The pressure that gives PbTe (rock salt) a chosen lattice thermal conductivity at 300 K

For PbTe (rock salt), the aim is to locate the pressure at which the lattice thermal conductivity at 300 K equals 3.84 W/(m K) within 0.10 W/(m K). The runs below were done with PBEsol in Quantum ESPRESSO. For this question the available runs cover 0, 0.5, 1 and 2 GPa only.

The search begins at 0 GPa, where the result is 2.79 W/(m K). The opening run sat at the end of the available range and fell short of the target. Only one direction is left to try, so 0.5 GPa follows, with a result of 3.33 W/(m K). A linear estimate from the last two results puts the target near 0.97 GPa, so the next run is at 1 GPa, the closest setting available, and gives 3.89 W/(m K). The value is close enough to the target of 3.84 W/(m K), which ends the search after three runs.